**Crystals that contain iridium: selection of a candidate by transverse speed of sound**

This search examines 8 crystals that contain iridium for a transverse speed of sound of 3.184 km/s, with a tolerance of 0.040 km/s. Each candidate is calculated individually with PET-OMat-S, using UPET.

For each candidate, the volume per atom is available from earlier calculations. The values are as follows.

| candidate | structure | volume per atom (Å³) |
|---|---|---|
| Co6NiIr | P-6m2 | 11.383 |
| TiCo4Ir2W | Amm2 | 12.712 |
| TaIrGe | half-Heusler | 18.218 |
| TiIr2WO8 | Immm | 11.219 |
| IrMoSi | half-Heusler | 16.726 |
| AlNi2Cu2IrMo2 | Pmmm | 13.241 |
| CoNi2Cu4Ir | Pm | 11.876 |
| Al4Ir2Ru2Mo | P3m1 | 17.103 |

For crystals that contain iridium, earlier results indicate that the transverse speed of sound is mostly lower where the volume per atom is larger. This trend is used to choose the next candidate.

1. The first calculation, for CoNi2Cu4Ir, gives 2.530 km/s.
2. As the result falls short of the target, the next candidate should have a smaller volume per atom. TiIr2WO8, at 11.219 Å³, is chosen and yields 3.183 km/s.

Accordingly, this is the crystal sought, and the search is concluded.